We seek the biaxial strain in the (111) plane at which LaB6 (Pm-3m) has a volume per atom of 9.74 Å³. A deviation of 0.02 Å³ is accepted. The volume per atom is calculated with PBEsol, using VASP. Runs are possible at -3, -2, -1 and 0 %, and at no other setting.

The search starts at 0 %, which gives 10.07 Å³.

The current value is too high. We recall that stretching a crystal usually gives it more volume. This points to -1 % as the next setting, and the calculation gives 9.95 Å³.

A straight line through the last two runs reaches the target at about -2.7 %. The nearest available setting is -3 %. It gives 9.73 Å³.

This lies within the tolerance of the target, so the search ends.

The following table summarises the runs. The order is that in which they were carried out.

| strain (%) | volume per atom (Å³) |
|---|---|
| 0 | 10.07 |
| -1 | 9.95 |
| -3 | 9.73 |